Matching a required band gap within a set of films that contain scandium

The search is for a crystal among 12 films that contain scandium whose band gap is 2.152 eV within 0.100 eV. Calculations with PBE in Quantum ESPRESSO 7.5 are done for one candidate at a time.

Earlier calculations provide mean nearest-neighbour distance for all candidates, as summarised below.

```
candidate	crystal structure	film	mean nearest-neighbour distance (Å)
YSc2AlN4(11-20)	R3m	4.8 Å	2.0083
Sc3TeSe2(110)	–	12 Å, Te at the surface	2.6902
NaScTeS(11-20)	R3m	6.0 Å	2.6471
Sc2InN3(10-10)	–	11 Å, N at the surface	2.1355
KScBr4(010)	Cmmm	21.2 Å	2.7565
LaScSi(100)	I4/mmm	6.5 Å	2.9177
La3ScIn2(10-10)	P-3m1	9.6 Å	3.2401
ScNbO4(001)	I4_1/a	10.6 Å	1.9221
ScNbB2(100)	Pmn2_1	6.3 Å	2.0464
ScAlN2(11-20)	P3m1	8.3 Å	1.9129
ScInN2(010)	C2/m	4.9 Å	2.1919
ScN(11-20)	P6_3/mmc	9.2 Å	2.0914
```

Earlier results for films that contain scandium indicate that those with a larger mean nearest-neighbour distance mostly have a smaller band gap, and the choice was guided by this.

The search begins with La3ScIn2(10-10). Its band gap comes out as 0.000 eV.

To bring the result up, Sc2InN3(10-10) was tried, having a smaller mean nearest-neighbour distance of 2.1355 Å. It gives 0.306 eV.

This is too low, so a crystal with a smaller mean nearest-neighbour distance is taken next: ScAlN2(11-20), with a mean nearest-neighbour distance of 1.9129 Å. It gives 2.097 eV.

The result lies within tolerance, so this is the crystal being searched for.